Selection of a crystal from crystals of space group Pm by its minimum direct gap

We screen 12 crystals of space group Pm for a minimum direct gap of 1.10 eV, allowing 0.10 eV, with sequential HSE06 calculations in the unnamed code. Before computing these values, we optimize the structures with PBEsol.

For every candidate, the mean atomic mass is already known and appears in the table below.

```
candidate   mean atomic mass (u)
AlIn3N4                    53.43
Zn3CdO4                    46.57
PdPt3TeS3                 114.43
Ta3NbO10                   56.84
Al5In3N8                   36.96
ZrHfSi4N8                  35.29
Sc3Al5N8                   23.86
Sc4GaInN6                  37.37
HfGeSn2O8                  51.38
WSiO5                      41.70
Cu2SeC2SN2                 36.27
GaIn3N4                    58.78
```

The choice of candidates follows a trend seen in earlier results for crystals of space group Pm. In these, a higher mean atomic mass usually comes with a smaller minimum direct gap.

The search begins with Cu2SeC2SN2, which yields 3.23 eV.

Since the result is too high, the next candidate has a higher mean atomic mass. GaIn3N4 (58.78 u) gives 1.07 eV.

The value matches the target of 1.10 eV within the tolerance, so this crystal ends the search after two runs.